The question for this part of the work was which of 13 crystals of space group R3m reaches a mean nearest-neighbour distance of 2.086 Å, within 0.030 Å. We answered it with PBEsol calculations in SIESTA, one candidate after another. The table below gives the mean atomic mass of each candidate, which was known before the search began.

| candidate | mean atomic mass (u) |
|---|---|
| LiBSe2 | 44 |
| SrTiO3 | 37 |
| ZnSiN2 | 30 |
| Cd2BiCl | 117 |
| MgTe | 76 |
| BeGeSb2 | 81 |
| Zn5Te4S | 87 |
| Hg4TeSeS2 | 134 |
| Ga5As4P | 68 |
| Ag3Pd3Sn2 | 110 |
| BeGeP2 | 36 |
| GaAg3Au3Sb | 138 |
| AuSbTe2 | 143 |

Among crystals of space group R3m, a higher mean atomic mass has generally gone together with a larger mean nearest-neighbour distance in earlier results, so the search was steered accordingly.

The search opened with ZnSiN2, which gave 1.785 Å. The result was too low. We therefore chose a candidate with a higher mean atomic mass, Ga5As4P with 68 u, and obtained 2.437 Å. From a linear estimate based on the last two results we expected the target near a mean atomic mass of 48 u, so we took LiBSe2, the closest remaining candidate at 44 u, and obtained 2.115 Å. That matches the target of 2.086 Å, and the search was complete.